The aim is to find which of 12 films with (11-20) faces has a surface energy of 1.13 J/m², within 0.09 J/m². The surface energy is calculated with r2SCAN in VASP, one candidate at a time.

Earlier calculations give the mean nearest-neighbour distance of each candidate, listed below.

| candidate | crystal structure | film | mean nearest-neighbour distance (Å) |
|---|---|---|---|
| Al3Ga2Sb4P(11-20) | R3m | 8.5 Å | 2.5559 |
| MgS2(11-20) | R-3m | 3.9 Å | 2.1970 |
| NaSbO3(11-20) | R-3 | 5.3 Å | 1.9867 |
| ZrHf2CN(11-20) | R3m | 9.7 Å | 2.1523 |
| MgPbSeS(11-20) | P-6m2 | 9.9 Å | 2.6605 |
| ZnGeN2(11-20) | R3m | 4.8 Å | 1.8237 |
| ZrTiN2(11-20) | P-6m2 | 4.6 Å | 2.0202 |
| Al4PN3(11-20) | P3m1 | 8.2 Å | 1.9005 |
| Al5SbAs3P(11-20) | R3m | 8.1 Å | 2.4259 |
| Cd2TeSe(11-20) | P3m1 | 4.5 Å | 2.6327 |
| SrHfB2C2(11-20) | P-3m1 | 4.4 Å | 1.9597 |
| ZnHgTeS(11-20) | P3m1 | 8.6 Å | 2.4165 |

Earlier results for films with (11-20) faces show that those with a larger mean nearest-neighbour distance mostly have a lower surface energy, which guides the choice.

We start with MgS2(11-20), which gives 0.53 J/m². Since the value falls short of the target, NaSbO3(11-20) follows, with a smaller mean nearest-neighbour distance (1.9867 Å) and a result of 1.10 J/m². This lies within tolerance, so this crystal is the one sought.